Here we look for the strain along [110] under uniaxial stress at which the volume per atom of AlP (zinc blende) equals 21.13 Å³, within 0.02 Å³, based on PBE calculations in the unnamed code. Runs are available only at the following settings: 0, +1.2, +2.4 and +3.6 %.

The search starts at 0 %, which gives 20.88 Å³. At this point the value is too low. We know that stretching a crystal usually gives it more volume. Following that, the next choice is +2.4 %, and the result is 21.13 Å³. This result is close enough to the target of 21.13 Å³, and the search stops after two runs.